**Setting the electron affinity of PtTe2 (single layer) by varying the share of Te replaced by S**

The aim is the share of Te replaced by S at which PtTe2 (single layer) has an electron affinity of 4.13 eV, to within 0.03 eV. Calculations use rSCAN in VASP. The calculations start from structures already relaxed with PBE. Only the settings 0, 50, 75 and 100 % are available for calculation, and no values in between can be run.

A first run at 50 % yields 4.48 eV.
That lies above the target. To find the direction, a second run is made at 100 %, and it gives 4.72 eV.
The result moved off, so 0 % is tried on the other side, giving 4.15 eV.
That result is within the tolerance, and the search stops after three runs.